**Finding a target effective electron mass among crystals that contain oxygen**

Our goal is an effective electron mass of 0.57 mₑ, within 0.02 mₑ, and the candidates are 11 crystals that contain oxygen. Each is calculated separately with PBEsol using FLEUR MaX-R8.1. It should be kept in mind that the geometries come from a prior relaxation with r2SCAN. Earlier calculations give the minimum direct gap of each candidate, and these values are listed in the table below.

| candidate | minimum direct gap (eV) |
|---|---|
| BaSrZrTiO6 (F-43m) | 2.4 |
| LiInO2 (I4_1/amd) | 2.5 |
| LiScO2 (P6_3/mmc) | 3.7 |
| ScIn3O6 (R3) | 2.3 |
| LaTaSn2O6 (Fm-3m) | 1.2 |
| Li2HfTeO6 (R3) | 3.7 |
| Zn2AlInO5 (P6_3/mmc) | 1.6 |
| HfTiPb2O6 (Fm-3m) | 2.5 |
| Ba2TiPbO6 (P4/mmm) | 1.2 |
| CaIn2O4 (spinel) | 2.1 |
| AlInO3 (I4/mcm) | 0.9 |

Since earlier results for crystals that contain oxygen show that a larger minimum direct gap mostly goes with a larger effective electron mass, the minimum direct gap of each candidate serves as a guide in choosing which one to try.

We start with Ba2TiPbO6, for which the calculation gives 0.29 mₑ. The result falls short of the target. We therefore choose ScIn3O6, with its larger minimum direct gap of 2.3 eV, and the calculation gives 0.27 mₑ. The result for ScIn3O6 moved away from the target, against the rule of thumb, so the minimum direct gap is clearly not all that counts. The search continues nonetheless. Being below the target, the result points toward a larger minimum direct gap, so we calculate LiScO2 (3.7 eV) and find 0.56 mₑ. With that, the search is over, since this crystal matches the target within the tolerance after three runs.